Which of 12 single layers has an ionisation energy of 5.3 eV, within 0.1 eV? The ionisation energy is calculated with r2SCAN+D3(BJ) in VASP 6.6.1, one candidate at a time. All structures were first relaxed with PBE+D3(BJ). Only then were the listed properties calculated, with a different method.

Values of the band gap for all candidates, known from earlier calculations, are given here.

| candidate | band gap (eV) |
|---|---|
| Bi2Se3 | 1.3 |
| SnSe2 | 1.0 |
| AsP | 0.8 |
| NdIO | 1.6 |
| CdGeI6 | 0.5 |
| MgBr2 | 5.7 |
| MgI2 | 4.2 |
| Bi2Te3 | 1.4 |
| SnO | 3.4 |
| MgCl2 | 7.0 |
| SnO2 | 3.2 |
| Ge2AsP | 1.9 |

For single layers, previous results suggest a simple guide: where the band gap is larger, the ionisation energy is mostly higher as well. The candidates are picked with this in mind.

For MgCl2, the first candidate, the calculated ionisation energy is 8.6 eV. Because this is too high, we try NdIO, which has a smaller band gap (1.6 eV), and obtain 6.5 eV. Since the result lies above the target, we turn to a crystal with a smaller band gap. This is AsP, at 0.8 eV, and it gives 4.8 eV. Joining the last two results by a straight line, the target falls at a band gap of roughly 1.0 eV. Among those left, SnSe2 with 1.0 eV is nearest, and its result is 6.3 eV. The search stops here without a result. Applied to the results so far, the rule used in this search narrows the band gap of the wanted crystal to the interval from 0.8 eV to 1.0 eV. No untried candidate lies in that interval. The closest computed value is 4.8 eV, which is that of AsP.